Question: which strain along [100] under uniaxial stress gives YScAl2N4 (Pmm2) a density of 4.80 g/cm³, within 0.01 g/cm³? It is answered by runs with PET-OMAD-S in UPET. Runs can be done only at -4.5, -3, -1.5 and 0 %.

A first calculation at 0 % yields 4.76 g/cm³. Here the value is too low. It is known that stretching a crystal usually lowers its density, so -3 % is chosen next. The run gives 4.85 g/cm³. The straight line through the last two points meets the target near -1.3 %. Next, then, is -1.5 %, with 4.80 g/cm³. Since this lies within the tolerance of the target value, no further runs are needed.